**Selection by minimum direct gap from crystals that contain nitrogen**

Candidates are taken from 12 crystals that contain nitrogen and calculated one by one with VASP at the HSE06 level, until one has a minimum direct gap within 0.100 eV of 3.802 eV. Crystal structures were relaxed with r2SCAN before these calculations. The following table lists the known mean atomic mass of each candidate.

| candidate | mean atomic mass (u) |
|---|---|
| Sc2AlGaN4 (P3m1) | 30.33 |
| Ge2SiN4 (R3m) | 32.77 |
| Al3As2N (I-4m2) | 40.80 |
| Hf2SeN2 (P-3m1) | 92.79 |
| La2HfS2N2 (P-6m2) | 78.35 |
| Ge2SiN4 (Cc) | 32.77 |
| TiSiN2O (P2_1) | 23.99 |
| Ga2PN (Pmc2_1) | 46.11 |
| In5BN6 (P3m1) | 55.75 |
| ScInN2 (R-3m) | 46.95 |
| Y6ScInN8 (P2/m) | 50.33 |
| Hf2CN4 (P-3m1) | 60.72 |

The choice of the next candidate follows a trend seen in earlier results for crystals that contain nitrogen: a higher mean atomic mass mostly comes with a smaller minimum direct gap.

For Ga2PN, the first candidate, the calculation gives 1.121 eV. The result falls short of the target. The next choice, TiSiN2O, has a lower mean atomic mass of 23.99 u and gives 3.801 eV. This is the crystal being searched for, and the search ends.